### Which of the crystals that contain magnesium reaches a target bulk modulus

Candidates from a set of 13 crystals that contain magnesium are calculated one at a time with MACE-MPA-0+D3(BJ) in MACE 0.3.16, until one shows a bulk modulus of 131 GPa within 6 GPa.

For each candidate, the mean nearest-neighbour distance is known from earlier calculations and appears in the table below.

| candidate | structure | mean nearest-neighbour distance (Å) |
|---|---|---|
| MgSn3O4 | P4mm | 2.1408 |
| MgZn6O7 | C2/m | 2.1346 |
| MgZnFeH6 | F-43m | 1.6968 |
| Mg2In2Te2S3 | P-3m1 | 2.5666 |
| MgCd3Se2S2 | Cmm2 | 2.5205 |
| Mg3CdO4 | P-43m | 2.0116 |
| MgTe | rock salt | 2.9391 |
| MgZnO2 | Pmn2_1 | 1.9732 |
| MgSiO3 | R32 | 1.8424 |
| MgPbO2 | P4mm | 2.0933 |
| MgAgPO4 | Cmcm | 1.7310 |
| Mg4HfSiO8 | F-43m | 1.8787 |
| Mg2ZnCdO4 | Pm | 1.9928 |

We rely on earlier results for crystals that contain magnesium, in which a larger mean nearest-neighbour distance mostly accompanies a lower bulk modulus, to select among the candidates. Starting with MgTe, we find a bulk modulus of 47 GPa. To bring the value up, we select MgCd3Se2S2, whose mean nearest-neighbour distance of 2.5205 Å is smaller, and obtain 50 GPa. Since the result is too low, the next candidate has a smaller mean nearest-neighbour distance. For Mg2ZnCdO4 (1.9928 Å), we obtain 112 GPa. The last two results place the target at a mean nearest-neighbour distance of about 1.8311 Å on a straight line. Nearest among the remaining crystals is MgSiO3 (1.8424 Å), which gave 215 GPa. The straight line through the last two results meets the target at a mean nearest-neighbour distance of about 1.9651 Å, so MgZnO2, with 1.9732 Å, comes next. It gives 134 GPa. With this result, the search finds the crystal that matches the target of 131 GPa.